**Looking through crystals of four elements for a target volume per atom**

The goal here is to find, among 14 crystals of four elements, a crystal with a volume per atom of 11.8 Å³, within 0.6 Å³. Each candidate is calculated separately with MACE-MPA-0 in MACE.

Here are the candidates with their mean atomic mass, which is known in advance.

| candidate | structure | mean atomic mass (u) |
|---|---|---|
| TiPtSiP | P4/nmm | 75.50 |
| Na2CdGeO4 | Pmm2 | 36.88 |
| SrCaPt3O8 | R3m | 64.69 |
| Ba3HfTiO7 | I4mm | 62.53 |
| Zr10SiSb6As | P-31m | 96.99 |
| Y2ScGaO6 | R3 | 38.85 |
| AlGaSbAs | P3m1 | 73.35 |
| BaHfAl2O6 | Imm2 | 46.58 |
| CoNiIrSi6 | Imm2 | 53.15 |
| YGaInN3 | C2/m | 52.58 |
| SrCuPbO3 | Imm2 | 67.73 |
| Hg4Te2SeS | Pm | 146.07 |
| TaMnAlCo | F-43m | 80.45 |
| KIn2PC | P4mm | 62.34 |

Among crystals of four elements, earlier results suggest that the volume per atom is mostly larger when the mean atomic mass is higher. The search makes use of this trend. For CoNiIrSi6, the first candidate, the calculated volume per atom is 14.0 Å³. Too high. The next choice is BaHfAl2O6, with a lower mean atomic mass of 46.58 u, and it yields 11.3 Å³. Since this is close enough to 11.8 Å³, we have found the crystal and stop here after two runs.